For CoRuSi2 (P4/mmm), I searched for the biaxial strain in the (001) plane that gives a volume per atom of 11.7 Å³ within 0.1 Å³, using calculations with PBEsol in VASP 6.6.1. My calculations are limited to the settings -1.5, 0, +1.5 and +3 %.

For a starting point I chose 0 %. This gave 11.4 Å³.
Because stretching a crystal usually gives it more volume, and my value was too low, I tried +3 % next and obtained 11.9 Å³.
The straight line through the two most recent points meets the target at about +1.8 %, so I chose +1.5 % as the nearest possible setting. This gave 11.7 Å³.
Since this lies within the tolerance, I took it as the final result and stopped.